The aim is a maximum zone-centre phonon frequency without LO shift of 796 cm⁻¹ (tolerance 3 cm⁻¹) for SiC (zinc blende), to be reached by adjusting the biaxial strain in the (110) plane. All runs are carried out with CP2K at the PBE+D4 level. No settings other than -2.25, -1.5, -0.75 and 0 % are available for runs.

A first calculation is made at −0.75 %, with the result 814 cm⁻¹. Too high a value is obtained, and with one run alone the direction cannot be judged. A second run at 0 % gives 796 cm⁻¹. Agreement with the target within the tolerance is reached, and the search is closed, two runs having been made.